Searching crystals that contain niobium for a given density of states near the Fermi level

This section looks for one among 9 crystals that contain niobium with a density of states near the Fermi level of 0.29 states/eV per atom, within 0.02 states/eV per atom. Candidates are calculated one at a time with PBEsol in VASP 6.6.1.

Below, the mean nearest-neighbour distance of each candidate is given. All values stem from earlier calculations.

| candidate | mean nearest-neighbour distance (Å) |
|---|---|
| Nb4Cu3Ir (P4/mmm) | 2.7305 |
| Zr3NbN4 (Cmmm) | 2.2478 |
| KNb2BiO6 (I-42m) | 2.1390 |
| Nb4AlGa3 (Pmmm) | 2.8013 |
| TaNbO4 (Cmmm) | 2.0127 |
| NbSiBi (P4/nmm) | 2.7251 |
| TaNbN (P4/nmm) | 2.2025 |
| Ta2Nb3 (R-3m) | 2.8015 |
| ZrNb3N4 (R-3m) | 2.2000 |

Among crystals that contain niobium, the mean nearest-neighbour distance and the density of states near the Fermi level mostly rise together. So a larger mean nearest-neighbour distance points to a higher density of states near the Fermi level. This guides the next choice.

First, Nb4AlGa3 is calculated. The result is 0.54 states/eV per atom.

This lies above the target. A crystal with a smaller mean nearest-neighbour distance is tried next: NbSiBi, at 2.7251 Å. The result is 0.28 states/eV per atom.

This is the crystal that was looked for. The search ends here.